Here we search among 13 films that contain titanium for one with a density of states near the Fermi level of 0.898 states/eV per atom, within 0.020 states/eV per atom. Each candidate is calculated in turn with PBEsol in Quantum ESPRESSO 7.5. Before starting, we gather the mean nearest-neighbour distances of the candidates from earlier calculations, as shown in the table below.

```
candidate,crystal structure,film,mean nearest-neighbour distance (Å)
ZrTi3N4(110),P4/mmm,10.8 Å,2.071
ZrTiSi4(110),F222,6.4 Å,2.496
HfTiN2(10-10),P-3m1,10.5 Å,2.131
TiWAsP(010),Imm2,9.9 Å,2.441
Ti4AlSi3(001),–,"10 Å, Al at the surface",2.483
TiNbMo2(010),–,"9 Å, Nb at the surface",2.645
TiNbSiGe(100),–,"7 Å, Nb at the surface",2.481
Ti3Ag(0001),P6_3/mmc,9.6 Å,2.802
ZrTiN2(11-20),R-3m,4.7 Å,2.100
Ti3CN2(010),C2/c,4.5 Å,2.054
TiAl2Cu(100),Pmn2_1,4.1 Å,2.515
Ti4VN5(001),Immm,22.2 Å,2.057
TiC(001),rock salt,8.6 Å,2.104
```

To choose the next candidate, we rely on a trend seen in earlier results for films that contain titanium: a larger mean nearest-neighbour distance mostly comes with a higher density of states near the Fermi level. Starting with ZrTiN2(11-20), we get 0.534 states/eV per atom. To bring the result up, we choose TiWAsP(010), whose mean nearest-neighbour distance is larger at 2.441 Å. The calculation gives 0.507 states/eV per atom. For TiWAsP(010) the result moved the wrong way, against the rule of thumb, which shows that the mean nearest-neighbour distance does not settle everything. The search continues. To bring the result up, we choose TiNbMo2(010), whose mean nearest-neighbour distance is larger at 2.645 Å. The calculation gives 0.965 states/eV per atom. The value is too high. ZrTiSi4(110) has a smaller mean nearest-neighbour distance, namely 2.496 Å, so it comes next, giving 0.553 states/eV per atom. The value is too low. TiAl2Cu(100) has a larger mean nearest-neighbour distance, namely 2.515 Å, so it comes next, giving 0.885 states/eV per atom. So this is the crystal in question, and no further candidates need to be checked.